The question is which of 14 crystals that contain sulfur has a density of 9.0 g/cm³, within 0.2 g/cm³. The density is calculated for one candidate at a time with HSE06 in the unnamed code. Already known for each candidate is the mean atomic mass, as listed here:

```
candidate      structure  mean atomic mass (u)
Sn5PbS6             C2/m                  82.8
ZnS                 P3m1                  48.7
BaW2S6              C2/m                  77.5
Mg2Zn3SeS4         I-4m2                  45.2
AgBS2              I-42d                  45.7
Ag2SnSeS2         Cmc2_1                  79.6
MgCdS2            P4/mmm                  50.2
GeS2               I-42d                  45.6
Bi2SO2              Pnnm                  96.4
Al2Ag2Se3S            C2                  67.3
Ga3CuP2S2          P-4m2                  49.8
Al3GaCd4As4S4        R3m                  64.3
Bi4TeSO4            Cmmm                 106.0
ScAgS2              P3m1                  54.2
```

Earlier results for crystals that contain sulfur indicate that those with a higher mean atomic mass mostly have a higher density, and the choice was guided by this.

1. The first candidate is Ga3CuP2S2, for which a density of 4.2 g/cm³ is obtained.
2. To bring the result up, Bi4TeSO4 was tried, having a higher mean atomic mass of 106.0 u. It gives 9.3 g/cm³.
3. Taking the last two results as a straight line, the target corresponds to a mean atomic mass of roughly 102.7 u. Bi2SO2 (96.4 u) is the nearest remaining candidate, and 8.9 g/cm³ is obtained for it.

This crystal meets the tolerance and is the one that was looked for.